For LiZnPS4 (I-4), the aim is a minimum direct gap of 2.63 eV, within 0.01 eV, by adjusting the biaxial strain in the (001) plane. Each run is calculated with LDA in SIESTA. No settings other than -4.5, -3, -1.5 and 0 % were accessible to the calculations.

At 0 %, the first run yields 2.81 eV. The value from the first run, made at an extreme setting, exceeds the target. With the search thus confined to one side, -1.5 % follows and gives 2.72 eV.

A linear estimate from the last two runs puts the target near -3.0 %. The closest setting available is -3 %, which gives 2.63 eV. The search thus ends after three runs, the target of 2.63 eV being met within the tolerance.